Let's find a crystal among 17 crystals that contain ruthenium whose maximum instantaneous d-shell moment is 1.565 μB, within 0.020 μB. We run w2dynamics 1.1.5 on the bands of Quantum ESPRESSO 7.5 with PBEsol+DMFT on one candidate at a time. These calculations use structures that were relaxed with a different method, r2SCAN. The calculations assume a paramagnet at 600 K. We start from what earlier calculations tell us about the maximum lasting d-shell moment of each candidate:

```
candidate  structure  max. lasting moment of a d shell (μB)
In3Ru2Pb        Fmmm                                   0.11
Nb2Ru         I4/mmm                                   0.13
AlGaRu2       P4/mmm                                   0.15
Al5CoRu4      P4/mmm                                   0.15
IrRu3       P6_3/mmc                                   0.09
MnGaRu2      Heusler                                   2.84
RuWO4        P-42_1m                                   0.00
AlGaRu2      Heusler                                   0.15
Ru4SiGe       P4/mmm                                   0.23
PdRuO2          R-3m                                   0.41
Ca2LiRuO6       I4/m                                   0.52
SrRuO3        I4/mcm                                   1.20
Al2CuRu       P4/mmm                                   0.05
Pt3Ru         P4/mmm                                   0.27
V2Ir3Ru3        R-3m                                   0.13
In2Ru         P4/mmm                                   0.09
Al2Ru3Mo3        R32                                   0.12
```

Among crystals that contain ruthenium, earlier results show that a larger maximum lasting d-shell moment mostly comes with a larger maximum instantaneous d-shell moment. This guides which candidate we try next.

1. Starting with V2Ir3Ru3, the maximum instantaneous d-shell moment is 1.829 μB.
2. The result exceeds the target, so a smaller maximum lasting d-shell moment is needed. RuWO4 has 0.00 μB and gives 1.242 μB.
3. As the result falls short of the target, Al2Ru3Mo3, with a larger maximum lasting d-shell moment of 0.12 μB, is calculated next and gives 1.759 μB.
4. The result exceeds the target. The next choice, Al2CuRu, has a smaller maximum lasting d-shell moment of 0.05 μB and gives 1.345 μB.
5. This is below the target. The next crystal is IrRu3, whose maximum lasting d-shell moment of 0.09 μB is larger. It gives 1.579 μB.

That matches the target of 1.565 μB, and we can stop after five runs.